**A target formation energy among crystals of space group P4/mmm that contain gold**

Among 11 crystals of space group P4/mmm that contain gold, I looked for one with a formation energy of 0.1221 eV/atom, within 0.0300 eV/atom. I calculated the formation energy with PET-OMat-S in UPET 0.3.1, one candidate at a time. The table below lists the mean nearest-neighbour distance of each candidate, taken from earlier calculations.

```
candidate  mean nearest-neighbour distance (Å)
Fe6AuPt                                  2.633
Rb2InAuI6                                3.168
In4AgAu                                  2.905
K2FeAuH6                                 1.924
Li3Au                                    2.563
AgAu                                     2.922
FeNiAu2                                  2.711
TiAg2Au                                  2.846
Ti2AuPt                                  2.798
AuPd2Sn                                  2.878
InAuPd2                                  2.864
```

Among crystals of space group P4/mmm that contain gold, the earlier calculations mostly pair a larger mean nearest-neighbour distance with a lower formation energy. I applied this rule only to crystals of space group P4/mmm that contain gold when choosing the next candidate.

1. I started with AgAu, whose formation energy came out as −0.0738 eV/atom.
2. That is too low, so I moved to a crystal with a smaller mean nearest-neighbour distance: FeNiAu2, at 2.711 Å. It gave 0.1288 eV/atom.

Since this result is within the tolerance, I stopped here. This is the crystal the search was for.